## Solving for the biaxial strain in the (0001) plane at which CaMg2As2 (P-3m1) reaches a target maximum zone-centre phonon frequency without LO shift

We seek the biaxial strain in the (0001) plane at which CaMg2As2 (P-3m1) has a maximum zone-centre phonon frequency without LO shift of 269.62 cm⁻¹, within 0.80 cm⁻¹. The calculations use PBEsol in VASP 6.6.1. The available settings are -0.8, 0, +0.8 and +1.6 %. No others can be used.

The search begins at 0 %. This gives 277.69 cm⁻¹. This is too high. One run does not show which way to go. A second run at +0.8 % gives 271.62 cm⁻¹.

The last step went the right way but not far enough. So the next run is at +1.6 %, further on. It gives 269.65 cm⁻¹. That lies within the tolerance. The search took three runs.